## Finding a crystal with a wanted formation energy among crystals that contain mercury

This search goes through 12 crystals that contain mercury to find one with a formation energy of −0.31 eV/atom, within 0.02 eV/atom. The formation energy is calculated with HSE06 in VASP 6.6.1, one candidate at a time. The following table shows the mean atomic mass of each candidate, known in advance.

| candidate | structure | mean atomic mass (u) |
|---|---|---|
| Zn2Hg2SeS3 | R3m | 88 |
| Cd5HgSe2S4 | P3m1 | 87 |
| AgHgSCl | Pmma | 94 |
| GaInHgTe4 | I-4 | 128 |
| Cu2HgSnTe4 | Ama2 | 120 |
| Hg3PbSe4 | P-43m | 141 |
| ZnHg3TeSe2S | Amm2 | 123 |
| MgHgPb2As4 | I-4 | 117 |
| AlAgHg2S4 | I-42m | 83 |
| MgHgSe2 | I-42d | 96 |
| HgPbTe2 | P-4m2 | 166 |
| CuAgHgSiTe4 | I-4 | 114 |

Since earlier results for crystals that contain mercury show that a higher mean atomic mass mostly comes with a higher formation energy, the mean atomic mass gives us a hint about where to look.

We begin with MgHgSe2. Its calculated formation energy is −0.85 eV/atom. Because the result is too low, we choose HgPbTe2, whose mean atomic mass of 166 u is higher. Its result is −0.22 eV/atom. The value lies above the target. A crystal with a lower mean atomic mass is therefore next: GaInHgTe4, whose mean atomic mass is 128 u. It gives −0.41 eV/atom. Using a straight line through the two latest results, the estimate is a mean atomic mass of about 148 u. Of the candidates left, Hg3PbSe4 (141 u) is closest, and its result is −0.30 eV/atom. This is the crystal we were looking for, so the search is finished.